# Selecting from crystals that contain indium a crystal of given mean nearest-neighbour distance

Calculations with the unnamed code, using r2SCAN, are performed candidate by candidate in order to find which of 10 crystals that contain indium has a mean nearest-neighbour distance of 1.93 Å, within 0.02 Å.

The mean atomic mass is already known for every candidate and is listed in the following table.

```
candidate   structure  mean atomic mass (u)
In2S3            C2/m                    65
YGa2InN4           Cm                    50
Al2GaInN4         I-4                    37
LiIn2Rh       Heusler                    85
In2Ni3Au       P6/mmm                   100
Ga2InSb2P        P3m1                    88
GaInN2         Pmn2_1                    53
In2Cu2Se3S         C2                    78
Y2ScIn3N6          Pm                    54
AlIn3P2N2        Imm2                    58
```

The choice is guided by earlier results for crystals that contain indium, in which the mean nearest-neighbour distance is mostly larger where the mean atomic mass is higher.

The first candidate is YGa2InN4, whose mean nearest-neighbour distance comes out at 2.09 Å.

As the result exceeds the target, the next candidate should have a lower mean atomic mass. Al2GaInN4, with 37 u, yields 1.93 Å.

The target of 1.93 Å is matched to within the tolerance, and the search among the crystals stops here.